Problem: find one of 13 films with (010) faces with an electron affinity of 0.946 eV, allowing 0.100 eV. Calculations use LAK in VASP 6.6.1, one candidate at a time. The crystal structures were relaxed beforehand with r2SCAN.

For each candidate, the band gap from earlier calculations is:

| candidate | crystal structure | film | band gap (eV) |
|---|---|---|---|
| Al5SbAs2P2(010) | Imm2 | 8.1 Å | 1.1 |
| AlIn2As3(010) | Imm2 | 18.9 Å | 1.4 |
| LiBO2(010) | P2_1/c | 6.6 Å | 5.9 |
| Si2Ge3Sn(010) | Imm2 | 18.2 Å, H-capped | 1.0 |
| SiO2(010) | Cc | 13.1 Å | 2.3 |
| AlAgO2(010) | Pna2_1 | 10.3 Å | 1.2 |
| NaNO2(010) | Imm2 | 5.4 Å | 3.0 |
| Al4GaSb5(010) | Imm2 | 10.9 Å | 1.0 |
| BeCd4Te3Se2(010) | Cm | 6.5 Å | 2.1 |
| MgHf2O5(010) | Cmcm | 10.3 Å | 3.8 |
| Al3AsPN(010) | Imm2 | 7.4 Å | 1.2 |
| PbF2(010) | Pnma | 7.7 Å | 4.9 |
| HgP4(010) | P2_1/c | 15.6 Å | 0.9 |

Earlier results for films with (010) faces show that those with a larger band gap mostly have a smaller electron affinity. This guides the choice of the next candidate.

A first calculation, for MgHf2O5(010), yields an electron affinity of 3.706 eV.

The value exceeds the target, so the choice moves to a larger band gap. LiBO2(010) (5.9 eV) gives 0.893 eV.

This is the required crystal. The search took two runs.